Which of 9 crystals of space group P3m1 that contain nitrogen has a Fermi velocity of 3.530 ×10⁵ m/s, to within 0.200 ×10⁵ m/s? To answer this, the Fermi velocity is calculated for individual candidates in turn, using PBE in CP2K 2026.2.

The following table summarises the mean nearest-neighbour distance of the candidates, taken from earlier calculations.

| candidate | mean nearest-neighbour distance (Å) |
|---|---|
| CoSnN2 | 2.0310 |
| AlGaSbN | 2.1274 |
| VMoN2 | 2.1081 |
| RuWN2 | 2.0264 |
| TaVN2 | 1.9125 |
| ZrPbSbN | 2.4870 |
| ZrPbBiN | 2.5206 |
| CdGeBiN | 2.2166 |
| ZrPbAsN | 2.4890 |

For crystals of space group P3m1 that contain nitrogen, earlier results indicate that the Fermi velocity is mostly higher where the mean nearest-neighbour distance is larger. This trend is used to select the next candidate. The search begins with CoSnN2. Its Fermi velocity is calculated as 3.205 ×10⁵ m/s. With the result too low, a candidate with a larger mean nearest-neighbour distance is selected, namely VMoN2 at 2.1081 Å. It yields 2.324 ×10⁵ m/s. The calculation for VMoN2 runs against the rule of thumb, moving the result away from the target. Other influences besides the mean nearest-neighbour distance must be present. The search continues. Since the result falls short of the target, the next candidate should have a larger mean nearest-neighbour distance. This is CdGeBiN (2.2166 Å), which gives 3.564 ×10⁵ m/s. This crystal matches the target of 3.530 ×10⁵ m/s within the tolerance. The search ends after three runs.